Screening crystals of two elements for a target volume per atom

Target: a volume per atom of 11.8 Å³, within 0.7 Å³, among 13 crystals of two elements. Calculations run one candidate at a time, with revTPSS in VASP 6.6.1. For guidance, the known mean atomic mass of all candidates:

| candidate | mean atomic mass (u) |
|---|---|
| GaF (zinc blende) | 44 |
| GaN (wurtzite) | 42 |
| CuO (WC type) | 40 |
| PrZn (CsCl type) | 103 |
| ZnS (wurtzite) | 49 |
| Mg3Sb2 (P-3m1) | 63 |
| NiP (zinc blende) | 45 |
| GaSb (zinc blende) | 96 |
| TaS2 (CdI2 type) | 82 |
| MgSe (zinc blende) | 52 |
| InAs (wurtzite) | 95 |
| YTe (rock salt) | 108 |
| AgAu (P4/mmm) | 152 |

Earlier results for crystals of two elements show that those with a higher mean atomic mass mostly have a larger volume per atom. This guides the choice. First candidate: InAs, with a volume per atom of 28.5 Å³. That is too high, so the next candidate should have a lower mean atomic mass: GaN, with 42 u, which gives 11.5 Å³. Close enough to 11.8 Å³, so this crystal is the one looked for.